At which biaxial strain in the (001) plane does the mean nearest-neighbour distance of WMoSi4 (C2/m) reach 2.54 Å, within 0.01 Å? Calculations with PBEsol in VASP can answer this. Runs were possible at a fixed set of settings only. These were -4.5, -3, -1.5 and 0 %.

We start at 0 %. The result is 2.59 Å.
The current value is too high. Here the physics helps, since stretching a crystal usually moves its atoms apart. The next setting is therefore -3 %. It gives 2.54 Å.
That is within the tolerance, and the search ends.